At which biaxial strain in the (111) plane does the strain normal to the plane of C (diamond) reach -0.26 %, within 0.03 %? This section answers the question with PBEsol calculations in VASP. Calculations are available only at -2.4, -1.2, +1.2 and +2.4 %.

At -1.2 %, the starting point, the value is 0.14 %.

It is known that a crystal that is stretched in a plane usually gets thinner across it. Given a result that is too high, the search continued with +1.2 %, which gave -0.13 %.

A linear estimate from the last two runs places the target near +2.4 %. The closest setting that can be used is +2.4 %, and it yields -0.25 %.

This meets the target -0.26 % within the tolerance, and no further run is needed.

The table that follows gives each run from the preceding description in chronological order.

```
strain (%)  normal strain (%)
-1.2                     0.14
1.2                     -0.13
2.4                     -0.25
```